For HfTeS (single layer), the biaxial strain in its plane is adjusted until the calculated film height lies within 0.01 Å of 3.22 Å. All runs use LDA in GPAW 26.7.0. The set of permitted settings is restricted to -1, -0.5, 0, +0.5 and +1 %.

Starting at 0 %, the result is 3.20 Å. Result below target, direction unknown. Second run at −1 %: 3.24 Å. From the last two runs a linear estimate gives about −0.50 %, so the next run is at −0.5 %, the nearest setting to it. It returns 3.22 Å. The deviation from 3.22 Å is within the tolerance. The search is complete after three runs.